## How the biaxial strain in the (001) plane must be set to reach the wanted mean nearest-neighbour distance in CuSbSe2 (Pnma)

Which biaxial strain in the (001) plane gives CuSbSe2 (Pnma) a mean nearest-neighbour distance of 2.4685 Å, within 0.0020 Å? Runs with r2SCAN in VASP settle this. We may carry out runs at -1.5, 0, +1.5 and +3 % and at no intermediate or additional settings.

At 0 % the result is 2.4506 Å. So far the result is too low, and stretching a crystal usually moves its atoms apart. This points to +3 %, where we obtain 2.4726 Å. The results at 0 % and +3 % bracket the target. At +1.5 %, between them, we obtain 2.4620 Å. The search ends without a match. Settings +1.5 % and +3 % sit next to each other and bracket 2.4685 Å, but both miss the tolerance. Of the two, +3 % comes closest with 2.4726 Å. Interpolating linearly gives an estimate of about +2.4 % for the target.

Below is a summary of every run, listed in the order in which it was done.

| strain (%) | mean nearest-neighbour distance (Å) |
|---|---|
| 0 | 2.4506 |
| 3 | 2.4726 |
| 1.5 | 2.4620 |